At what pressure does TlPbI3 (cubic perovskite) have a band gap of 1.02 eV, within 0.05 eV? This is determined by calculation, using HSE06 in VASP. The geometries used here are those obtained from an earlier relaxation with PBE. Only the settings 0, 2, 4 and 6 GPa are available for calculation.

At 0 GPa the result is 2.00 eV. Because the first setting was at the edge of the range and its value was too high, the remaining settings all lie in one direction. 4 GPa follows and returns 1.31 eV. On a linear estimate the target lies at roughly 5.7 GPa, so the next run was at 6 GPa. It gives 1.03 eV. That lies within tolerance, and no further runs are needed.